Screening crystals that contain yttrium for a target band gap

To find a crystal among 15 crystals that contain yttrium whose band gap equals 2.359 eV within 0.100 eV, we calculated the band gap candidate by candidate using PBEsol in GPAW 26.7.0. The candidates and their mean nearest-neighbour distance, taken from earlier calculations, are summarised in the following table.

| candidate | mean nearest-neighbour distance (Å) |
|---|---|
| YAlO3 (cubic perovskite) | 1.994 |
| YCdAg2 (Heusler) | 2.968 |
| Y2C3N6 (C2/m) | 1.425 |
| YTaMo4 (F-43m) | 2.813 |
| YO (zinc blende) | 2.257 |
| YMgNO (P4/mmm) | 2.248 |
| LuYAuOs (F-43m) | 2.957 |
| La2YAlO6 (P4/mmm) | 2.108 |
| CaY2Se4 (spinel) | 2.805 |
| Y2ZnPdSn4 (P4/mmm) | 3.093 |
| Ba2YBiO6 (Fm-3m) | 2.288 |
| YMgPt (P-62m) | 2.820 |
| LuYO3 (P6_3/mmc) | 2.171 |
| YCo2Ir3 (Cmmm) | 2.533 |
| La5YO9 (R3) | 2.354 |

Earlier results for crystals that contain yttrium show that those with a larger mean nearest-neighbour distance mostly have a smaller band gap, and this trend guided the choice among the candidates. We began with LuYO3, for which the calculation yields 3.080 eV. The value exceeds the target, and we therefore selected Ba2YBiO6, whose mean nearest-neighbour distance of 2.288 Å is larger. Its calculation gives 2.347 eV. This candidate is accordingly the crystal in question, which brought the search to an end.